### Finding the biaxial strain in the (001) plane that gives Se2S (C2) a set density

At which biaxial strain in the (001) plane does the density of Se2S (C2) come to 4.61 g/cm³? We accept results within 0.01 g/cm³. The calculations use PBE+D3(BJ) in VASP. The runs are limited to -3, -2, -1 and 0 %.

We begin with a run at 0 %. It gives 4.40 g/cm³.

It is known that stretching a crystal usually lowers its density. The current value is too low, so the next setting was −2 %. This run gave 4.54 g/cm³.

The last two runs give a linear estimate of about −3.0 %. The nearest available setting is −3 %. It gives 4.61 g/cm³.

So the target of 4.61 g/cm³ is met within the tolerance. It took three runs.